Target density for Al3InSb4 (P-43m): search over share of Sb replaced by As

Task: find the share of Sb replaced by As at which the density of Al3InSb4 (P-43m) reaches 4.49 g/cm³, within 0.02 g/cm³. Each run calculates the density with PBE in VASP. Each run must use one of the following settings: 0, 25, 50, 75 and 100 %.

The first run, at 100 %, gives 4.13 g/cm³. The first run was made at an end of the range, and its value falls short of the target. This leaves settings on one side only, and 50 %, run next, gives 4.34 g/cm³.

The last two runs give a linear estimate of about 14 %, so the next run is at 25 %, the nearest available setting. It gives 4.42 g/cm³. From a straight line through the last two results, the target lies near 3 %. At 0 %, the closest available setting, the result is 4.48 g/cm³. The result lies within the tolerance of the target, and the search stops after four runs.